### Picking one of the crystals of three elements by its effective hole mass

Among 12 crystals of three elements, which one has an effective hole mass close to 0.65 mₑ? We accept anything within 0.09 mₑ. Each run is an r2SCAN calculation in VASP 6.6.1. From earlier calculations, we already know the band gap of each candidate. Here they are.

```
candidate  structure  band gap (eV)
KLiBr2        P4/mmm            4.8
GaBiO3        I4/mcm            1.8
Li2SeO4         Cmcm            4.4
GaAlN2        Pca2_1            3.6
Tl2SiF6        Fm-3m            5.4
Si5PbC6         P31m            2.4
LuAl3O6           R3            5.9
Al7Sb3P4         R3m            0.5
RbAuSe          Cmcm            2.1
CsGeI3        P4/mbm            0.6
Zn2CdTe3      C222_1            1.5
TiSnCl6        Fm-3m            1.7
```

For crystals of three elements, a larger band gap mostly goes with a larger effective hole mass. That is what earlier results show. So it guides which candidate we pick.

The first candidate is KLiBr2. Its effective hole mass comes out at 1.18 mₑ. Above target. We go to GaAlN2, with its smaller band gap of 3.6 eV, and get 0.65 mₑ. This is close enough to 0.65 mₑ. So this crystal is the one we wanted.